How the volume per atom of ZrTi3O8 (C2/m) responds to biaxial strain in the (001) plane

The aim is to find the biaxial strain in the (001) plane at which the volume per atom of ZrTi3O8 (C2/m) reaches 10.578 Å³, within 0.020 Å³. Calculations with LDA in Quantum ESPRESSO answer this. Calculations could be carried out at -2, -1, 0, +1 and +2 % and at no other settings.

A first calculation at +2 % returns 10.806 Å³. The value obtained so far is too high. Since stretching a crystal usually gives it more volume, the search moves to +1 %. This run gives 10.731 Å³.

By a linear estimate, the target lies at roughly -1.0 %. The run is made at -1 %, the nearest available setting. It returns 10.577 Å³. This value meets the target of 10.578 Å³ within the tolerance. The search is complete.

Each run mentioned so far appears in the table below. Rows follow the order in which the runs were made.

```
strain (%)  volume per atom (Å³)
2                         10.806
1                         10.731
-1                        10.577
```